Which of 14 crystals of space group Pm has a Young's modulus of 48.2 GPa, within 5.0 GPa? We calculate the Young's modulus one candidate at a time with SevenNet-0 in SevenNet. Earlier calculations provide the following mean nearest-neighbour distances for the candidates.

```
candidate    mean nearest-neighbour distance (Å)
In6Sb2AsP3                                 2.638
BaTiSO2                                    2.158
ZrHfTiNbSi4                                2.548
Ni3RuSi4                                   2.336
Ga3In3SbAs5                                2.569
Co10NiPd5                                  2.482
Ni3PtSiGe3                                 2.392
MgZn6CdO8                                  2.013
ZrTi2NiSi4                                 2.420
Zr3NiSi4                                   2.481
CuAg5Sn2                                   2.906
Si4GeSnN8                                  1.772
Nb3Al5Co4                                  2.590
Zn2Hg2Te3Se                                2.647
```

Since earlier results for crystals of space group Pm mostly pair a larger mean nearest-neighbour distance with a lower Young's modulus, we choose candidates accordingly.

1. We start with ZrHfTiNbSi4, which gives 159.3 GPa.
2. The value is above the target. The next candidate should have a larger mean nearest-neighbour distance. CuAg5Sn2 has 2.906 Å, and it gives 32.6 GPa.
3. Since the value falls short, we try Zn2Hg2Te3Se, whose mean nearest-neighbour distance is smaller at 2.647 Å. It gives 31.9 GPa.
4. Against expectation, Zn2Hg2Te3Se moved the result away from the target. The mean nearest-neighbour distance is clearly only part of the picture, and we continue. Since the value falls short, we try Ga3In3SbAs5, whose mean nearest-neighbour distance is smaller at 2.569 Å. It gives 50.0 GPa.

This crystal fits the search, and no further candidates need to be checked.